## Searching crystals that contain indium for a target mean nearest-neighbour distance

The mean nearest-neighbour distance of 13 crystals that contain indium is calculated one by one with PBE in the unnamed plane-wave code until one comes within 0.03 Å of 2.66 Å. Each candidate's mean atomic mass is known beforehand and is shown in the following table.

```
candidate     structure  mean atomic mass (u)
GaInN2           Pna2_1                  53.1
In5BN6             Pmm2                  55.7
YInSiGeO7            P1                  37.9
GaIn2SbAs2         P3m1                  95.2
GaIn4As2P3        I-4m2                  77.2
InSb          NiAs type                 118.3
In3Au2Pd            R3m                 140.8
Al3Ga2InP6           Cm                  43.4
In3Cu2Au4Pd3       P3m1                 131.6
Ga3InSb2As2        P3m1                  89.7
Ca2TaInO6        P4/mmm                  47.2
Y2ScAl2In3N8       Cmm2                  45.8
AlIn3Sb2P2           Cm                  84.6
```

Earlier results for crystals that contain indium show that those with a higher mean atomic mass mostly have a larger mean nearest-neighbour distance. This guides the choice of the next candidate. The search starts with InSb, which gives a mean nearest-neighbour distance of 3.09 Å. The result lies above the target. The next candidate therefore has a lower mean atomic mass: GaIn4As2P3, at 77.2 u, which gives 2.56 Å. A straight line through the last two results puts the target at a mean atomic mass of about 85.0 u. Of the candidates left, AlIn3Sb2P2 comes nearest (84.6 u), and it gives 2.56 Å. This is below the target, and GaIn2SbAs2 is chosen next for its higher mean atomic mass of 95.2 u. It yields 2.65 Å. This is the crystal sought, since its result meets the target of 2.66 Å.